**Searching crystals of three elements for a chosen elastic constant C12**

Among 10 crystals of three elements, find one with an elastic constant C12 of 33.94 GPa to within 4.00 GPa. Each candidate needs its own SevenNet-l3i5+D3(BJ) calculation in SevenNet.

Below is the mean nearest-neighbour distance for each candidate. These values come from earlier calculations.

| candidate | structure | mean nearest-neighbour distance (Å) |
|---|---|---|
| Cs3MgCl5 | I4/mcm | 2.851 |
| Mg3Zn2O5 | R-3m | 2.115 |
| ZnPb2I6 | P3m1 | 3.113 |
| GeSeS | P3m1 | 2.473 |
| TiSiO4 | F-43m | 1.660 |
| ScPdAs | half-Heusler | 2.650 |
| Al4Se3S | P3m1 | 2.421 |
| Mg2GeO4 | P-3m1 | 1.859 |
| CdSnO3 | R32 | 2.129 |
| Zn4CdTe5 | R3m | 2.660 |

Among crystals of three elements, a larger mean nearest-neighbour distance mostly goes with a lower elastic constant C12. We use this to choose the next candidate.

1. Our first choice is GeSeS. The calculation gives 42.72 GPa.
2. This is above the target. Next comes ScPdAs, whose mean nearest-neighbour distance is larger: 2.650 Å. It gives 124.09 GPa.
3. The result for ScPdAs moved away from the target, against the rule of thumb. So the mean nearest-neighbour distance is not all that counts. We carry on. A larger mean nearest-neighbour distance should bring the value down. So we try ZnPb2I6, at 3.113 Å. The result is 21.28 GPa.
4. A smaller mean nearest-neighbour distance should bring the value up. So we try Cs3MgCl5, at 2.851 Å. The result is 8.36 GPa.
5. This goes the wrong way. Cs3MgCl5 breaks the rule of thumb, which shows that the mean nearest-neighbour distance alone does not decide. The search continues. A smaller mean nearest-neighbour distance should bring the value up. So we try Zn4CdTe5, at 2.660 Å. The result is 36.11 GPa.

This crystal meets the target of 33.94 GPa. The search is complete.